To identify which of 14 crystals that contain arsenic has a density of 4.65 g/cm³ within 0.10 g/cm³, we calculate the candidates one at a time with PBE in Quantum ESPRESSO.

The table below lists the mean atomic mass of each candidate, which is known beforehand.

| candidate | structure | mean atomic mass (u) |
|---|---|---|
| LaY4As5 | R-3m | 87 |
| ZnGaAgAs2 | P2/m | 79 |
| Be3AsP | Pmm2 | 27 |
| Al5As3P2 | R3m | 42 |
| Cd2AsI | R-3m | 107 |
| AsP4 | I4/mmm | 40 |
| LiAsF6 | R-3 | 24 |
| GaInAs2 | P4/mmm | 84 |
| In4Sb3As | P-43m | 112 |
| Ga3AsP2 | Cc | 58 |
| Ga2SbAsP2 | Imm2 | 66 |
| AgAs3 | Cu3Au type | 83 |
| Al2GaAs2N | P3m1 | 48 |
| CuAsSe2 | R3m | 74 |

We rely on earlier results for crystals that contain arsenic, in which a higher mean atomic mass mostly accompanies a higher density, to select among the candidates. For Cd2AsI, the first candidate, we obtain a density of 6.35 g/cm³. To bring the value down, we select CuAsSe2, whose mean atomic mass of 74 u is lower, and obtain 5.03 g/cm³. The last two results place the target at a mean atomic mass of about 64 u on a straight line. Nearest among the remaining crystals is Ga2SbAsP2 (66 u), which gave 4.64 g/cm³. This crystal therefore matches the target of 4.65 g/cm³, and the search stops after three runs.